### Which biaxial strain in the (001) plane gives VW3 (Cmmm) the wanted strain normal to the plane

To find the biaxial strain in the (001) plane at which the strain normal to the plane of VW3 (Cmmm) is -1.0 %, within 0.1 %, I ran a series of calculations with PBEsol in Quantum ESPRESSO. Bear in mind that the calculations can be set up at -1, -0.5, +0.5 and +1 % and at no other settings.

At -1 %, the first calculation came out at 0.9 %.

Since the value was too high and a crystal that is stretched in a plane usually gets thinner across it, the sensible next step was +0.5 %. It gave -0.5 %.

On a straight line through the previous two points the target falls at about +1.04 %. Taking the nearest setting, +1 %, gave -0.9 %.

Since this lies within the tolerance, the search was complete after three runs.